To find which of 10 cadmium-doped crystals has a substitution energy of 3.596 eV, within 0.100 eV, we run PBE calculations in VASP on one candidate at a time.

Earlier calculations give the distance to the site's neighbours of each candidate:

```
candidate	crystal structure	defect	mean distance to neighbours (Å)
LaTl3	Cu3Au type	Cd-doped, cell of 32 atoms	3.4356
AlGa4InSb6	P3m1	Cd-doped, cell of 36 atoms	2.8126
AlGa4B3N8	Pmm2	Cd-doped, cell of 32 atoms	2.1121
Au2P3	C2/m	Cd-doped, cell of 30 atoms	2.5144
GaInO3	P6_3/mmc	Cd-doped, cell of 30 atoms	2.1885
ScGaIn2O6	R3	Cd-doped, cell of 40 atoms	2.2775
MgB2	P6/mmm	Cd-doped, cell of 24 atoms	2.5603
RuBiO3	R3c	Cd-doped, cell of 30 atoms	2.5133
GaSb	wurtzite	Cd-doped, cell of 36 atoms	2.7886
Cu2ZnSnS4	I-4	Cd-doped, cell of 32 atoms	2.5437
```

We can use a trend from earlier results: in cadmium-doped crystals, a larger distance to the site's neighbours usually comes with a lower substitution energy.

Candidate one is Cd-doped RuBiO3, and its substitution energy is −0.063 eV. This lies below the target. A crystal with a smaller distance to the site's neighbours comes next, namely Cd-doped GaInO3 (2.1885 Å), and the result is 3.649 eV. That matches 3.596 eV closely enough, and we have found our crystal.